A search among crystals of space group P-4m2 for a given elastic constant C13

Which of 10 crystals of space group P-4m2 has an elastic constant C13 of 48.33 GPa, within 5.00 GPa? The elastic constant C13 is calculated with PET-OMAD-S in UPET 0.3.1, one candidate at a time.

For each candidate, the mean nearest-neighbour distance from previous calculations is given in the table below.

| candidate | mean nearest-neighbour distance (Å) |
|---|---|
| SnPb2C | 2.532 |
| InBN2 | 1.777 |
| GaAl3As4 | 2.458 |
| HgZnTe2 | 2.689 |
| GaIn3As2P2 | 2.523 |
| In2PN | 2.293 |
| KNaHgTe2 | 3.068 |
| Al3GaSb4 | 2.659 |
| MoSiC2 | 1.923 |
| ScInN2 | 2.109 |

The choice of candidates follows a trend seen in earlier results for crystals of space group P-4m2, where a larger mean nearest-neighbour distance mostly goes with a lower elastic constant C13.

First, In2PN is calculated. Its elastic constant C13 is 70.47 GPa. Too high. Moving to a larger mean nearest-neighbour distance, the next candidate is GaAl3As4 (2.458 Å), with a result of 50.28 GPa. The result agrees with the target of 48.33 GPa within the tolerance. The search ends with this crystal.